Finding the biaxial strain in the (010) plane that gives SnSiO4 (P2) a chosen minimum direct gap

Which biaxial strain in the (010) plane gives SnSiO4 (P2) a minimum direct gap of 2.164 eV, within 0.005 eV? Runs with PBEsol in the unnamed code settle it. The search is limited to 0, +0.8, +1.6 and +2.4 %, as runs at other settings are not possible.

The first run, at 0 %, gives 2.202 eV. Starting at the extreme setting left a value that is too high. Every remaining setting lies on one side. The next run uses +1.6 % and gives 2.131 eV. The last two results, joined by a straight line, hit the target at about +0.86 %. A run at +0.8 %, the nearest setting, gives 2.164 eV. This meets the target of 2.164 eV within the tolerance, and the search ends after three runs.